The task is to find the pressure giving Ag2Te (F-43m) a volume per atom of 24.260 Å³, to within 0.040 Å³. Runs are done with PBE in VASP. At present, runs can be done only at 0, 0.5, 1 and 2 GPa.

Run 1 at 0 GPa gives 24.457 Å³. It is known that pressure lowers the volume per atom. With the value too high, the next setting is 1 GPa, and it gives 24.060 Å³. The last two runs, joined by a straight line, point to about 0.50 GPa. The nearest setting available is 0.5 GPa, which gives 24.254 Å³. The result meets the target of 24.260 Å³ within tolerance, and the search is complete.